Among 12 crystals of space group Cm that contain phosphorus, we looked for a crystal with a band gap of 0.92 eV, within 0.06 eV. Each candidate was calculated separately with LDA in CP2K. The calculations started from crystal structures that had been relaxed with r2SCAN. The table below gives the mean atomic mass of every candidate, which was known beforehand.

```
candidate   mean atomic mass (u)
ScAl2B5P8                  25.05
Ga4Sb2AsP                  78.54
In5As2P3                   81.69
Al6AsP5                    32.64
Al5SbAs3P                  51.24
GaAlP2                     39.66
Ga6As5P                    68.66
Al6As5P                    47.29
Ga2In2Sb3P                 95.67
AlIn4As4P                  81.69
AlGa3P2N2                  40.76
Ga6Sb3As2P                 80.37
```

For crystals of space group Cm that contain phosphorus, earlier results had shown that the mean atomic mass and the band gap mostly moved in opposite directions, with a higher mean atomic mass giving a smaller band gap. We relied on this when choosing. Ga6As5P was taken first, and its band gap came out at 0.43 eV. The value fell short of the target, so the search turned to a crystal with a lower mean atomic mass, Al6As5P at 47.29 u. The result was 1.49 eV. A straight line through the last two results put the target at a mean atomic mass of about 58.78 u. Of the candidates left, Al5SbAs3P came nearest, at 51.24 u, and it gave 0.88 eV. This was the crystal in question, found after three runs.